Here the question was which of 10 crystals that contain cadmium reaches a minimum direct gap of 1.94 eV, to within 0.03 eV. The candidates were done one after another with PBEsol+D3 in PySCF 2.15.1. The structures were not relaxed with the same method. That step had been done with PBEsol beforehand. The mean atomic mass of every candidate was known beforehand. Here it is:

| candidate | mean atomic mass (u) |
|---|---|
| Cd5TeSe2S2 (I-4m2) | 91.17 |
| CdS (zinc blende) | 72.23 |
| Cd3HgS4 (P3m1) | 83.26 |
| ZnCd3Se4 (P-43m) | 89.81 |
| Cd3HgTe4 (P3m1) | 131.03 |
| ZnGa4CdO8 (F-43m) | 41.76 |
| ZnCd3S4 (P-43m) | 66.36 |
| CdTe (zinc blende) | 120.00 |
| Cd2SeS (P3m1) | 83.96 |
| ZnCd3Te4 (P-43m) | 114.13 |

Among crystals that contain cadmium, a higher mean atomic mass has mostly gone with a smaller minimum direct gap in earlier results. I used that to guide the choice.

For the first run I took CdTe, and the result is 0.60 eV.

Too low, so the next choice is a crystal whose mean atomic mass is lower. That is ZnGa4CdO8, at 41.76 u, and it comes out at 1.94 eV.

That is close enough to 1.94 eV, so the search stops with this crystal.